Selecting from crystals that contain titanium by formation energy

We now ask which of 9 crystals that contain titanium has a formation energy of -0.9092 eV/atom, within 0.0500 eV/atom, calculating the formation energy for one candidate at a time with PBEsol in GPAW 26.7.0.

For each candidate the mean atomic mass is already known, as the following table shows.

| candidate | mean atomic mass (u) |
|---|---|
| TiTaZnPt (P4mm) | 122 |
| TiIn (P4/mmm) | 81 |
| Ti2CN (Pmmm) | 30 |
| TiTaAl6 (P-6m2) | 49 |
| Ti3CN2 (I4/mmm) | 31 |
| HfTiNb4Mn2P4 (Pm) | 69 |
| TiWO4 (P2_1/c) | 49 |
| HfTiS4 (Cmmm) | 59 |
| Ti3VS6 (R-3) | 39 |

Among crystals that contain titanium, a higher mean atomic mass has mostly gone together with a higher formation energy in earlier results. We use this trend to decide which candidate to try next.

For the first candidate, TiIn, the formation energy comes to -0.2392 eV/atom.

Since the result is too high, HfTiS4 comes next. Its mean atomic mass of 59 u is lower. The calculation gives -1.3490 eV/atom.

By a linear estimate from the last two results, the target should lie at a mean atomic mass of about 68 u. The candidate left that comes nearest is HfTiNb4Mn2P4, with 69 u, and its result is -0.8970 eV/atom.

With this result inside the tolerance, we have found the crystal we were looking for.